## Searching crystals that contain selenium for a given band gap

To find which of 8 crystals that contain selenium reaches a band gap of 1.597 eV (within 0.050 eV), I calculated candidates one after the other using HSE06@PBE in GPAW 26.7.0. All structures had been relaxed beforehand with r2SCAN.

For guidance I had the mean atomic mass of all candidates already, as in this table.

<table>
<tr><th>candidate</th><th>structure</th><th>mean atomic mass (u)</th></tr>
<tr><td>Zn6Te5Se</td><td>C2</td><td>92.4</td></tr>
<tr><td>Zn3Te2Se</td><td>C222</td><td>88.4</td></tr>
<tr><td>Bi4TeSeO4</td><td>Cmmm</td><td>110.6</td></tr>
<tr><td>MgZn3Cd4Te5Se3</td><td>Pm</td><td>96.6</td></tr>
<tr><td>Zn3CdTeSe3</td><td>R3m</td><td>84.1</td></tr>
<tr><td>Cs2PdPt2Se4</td><td>Fmmm</td><td>119.8</td></tr>
<tr><td>K3SbSe4</td><td>R3c</td><td>69.4</td></tr>
<tr><td>MgCd5SeS5</td><td>P31m</td><td>68.8</td></tr>
</table>

The guide here was a trend from earlier results for crystals that contain selenium, in which a higher mean atomic mass mostly comes with a smaller band gap.

MgCd5SeS5 came first and gave 2.230 eV. To bring the value down, I chose Zn3Te2Se, with a higher mean atomic mass of 88.4 u, and it gave 1.090 eV. A linear estimate from the last two results gives a mean atomic mass of about 79.7 u. The nearest candidate still left was Zn3CdTeSe3 (84.1 u), which gave 1.674 eV. Unfortunately, the search ended without finding it. What the results and the search rule point to is a mean atomic mass between 84.1 u and 88.4 u, and there is no untested candidate left in that range. The closest value was that of Zn3CdTeSe3, at 1.674 eV.